For AgGaS2 (I-42d), the question is which pressure yields a lattice parameter a of 5.6133 Å within 0.0040 Å. Calculations with PBEsol, carried out in ABINIT 10.8.3, provide the answer. Calculations are available only at the following settings: 0, 1, 2 and 4 GPa.

The first run, at 0 GPa, gives 5.6535 Å. The current value is too high, and the physics offers a clear guide here: pressure usually shortens the lattice parameters. Following this, the search turns to 1 GPa, where the value is 5.6322 Å.

The last two runs, joined by a straight line, point to roughly 1.9 GPa. At 2 GPa, the closest setting available, the value is 5.6128 Å. That result is close enough to the target, so no further runs are needed. In total the search took three runs.